At which biaxial strain in the (0001) plane does the mean nearest-neighbour distance of Li3In2 (R-3m) reach 2.8295 Å, within 0.0010 Å? Calculations with r2SCAN in VASP 6.6.1 answer this. Runs are possible only at -1, -0.5, 0, +0.5 and +1 %.

A first run at +0.5 % yields 2.8401 Å.

So far the value is too high. Given that stretching a crystal usually moves its atoms apart, -0.5 % is run next and produces 2.8257 Å.

Since the results at -0.5 % and +0.5 % bracket the target, 0 % is tried next and gives 2.8331 Å.

The search ends without a match: the results for -0.5 % and 0 %, adjacent settings, lie on either side of 2.8295 Å, yet both miss the tolerance. 0 % comes closest, giving 2.8331 Å. Interpolating linearly between them gives about -0.24 %.